Which biaxial strain in its plane gives InSiTe3 (single layer) an ionisation energy of 5.376 eV, allowing 0.030 eV? The answer comes from calculations with LDA, run in GPAW. Runs can only be done at -3, -1.5, 0, +1.5 and +3 %. Nothing in between is available.

A first run at +1.5 % gives a value of 5.465 eV.

The first value lies above the target. Which way to move is not yet known, so a second run follows at 0 %, with 5.358 eV. The target of 5.376 eV is met within the tolerance, and the search finishes after two runs.